The question is at which pressure the minimum direct gap of InB5N6 (P-62m) reaches 1.988 eV, within 0.030 eV. We answer it with LDA calculations in PySCF. Structural relaxation was done beforehand, with r2SCAN+D3(BJ). Keep in mind that calculations are possible at 0, 2, 4 and 6 GPa and at no other settings.

We start at 0 GPa and obtain 2.229 eV. Because the opening run was made at an extreme setting and already gave a value that is too high, the search can only move in one direction. We continue with 2 GPa, which yields 1.998 eV. The target is reached within the tolerance after two runs, and the search is complete.